**Choosing among films with (110) faces by their electron affinities**

Problem: find a crystal among 10 films with (110) faces with an electron affinity of 1.3 eV, within 0.1 eV. Method: calculate the electron affinity with r2SCAN+D3(BJ) in VASP 6.6.1, candidate by candidate. These calculations use structures that had already been relaxed with r2SCAN.

We begin from earlier calculations, which give the following band gap for the candidates.

| candidate | crystal structure | film | band gap (eV) |
|---|---|---|---|
| AlAs(110) | zinc blende | 18.1 Å | 1.317 |
| NaH(110) | rock salt | 10.2 Å | 3.464 |
| AlN(110) | zinc blende | 12.4 Å | 3.251 |
| Na3BrCl2(110) | I4/mmm | 5.7 Å | 5.655 |
| Li2SiO3(110) | Cmc2_1 | 4.7 Å | 4.515 |
| SnSeS(110) | Imma | 10.6 Å | 0.853 |
| Mg2Si(110) | antifluorite | 11.2 Å | 0.605 |
| CsKF2(110) | P4/mmm | 8.6 Å | 5.184 |
| CsTlICl(110) | P4mm | 3.4 Å | 3.280 |
| InAs(110) | zinc blende | 6.5 Å | 0.733 |

Earlier results for films with (110) faces show that those with a larger band gap mostly have a smaller electron affinity. This guides the choice.

The first candidate is Mg2Si(110), with an electron affinity of 3.5 eV.

This is too high, so the next candidate should have a larger band gap: AlN(110), with 3.251 eV. It gives 2.6 eV.

Since the value is too high, we choose CsKF2(110), whose band gap is larger, at 5.184 eV. Its result is 0.3 eV.

A linear estimate based on the last two results points to a band gap of about 4.344 eV. We take Li2SiO3(110), whose band gap of 4.515 eV is closest among those left, and get 1.4 eV.

Since this result lies within the tolerance, this crystal is the one sought.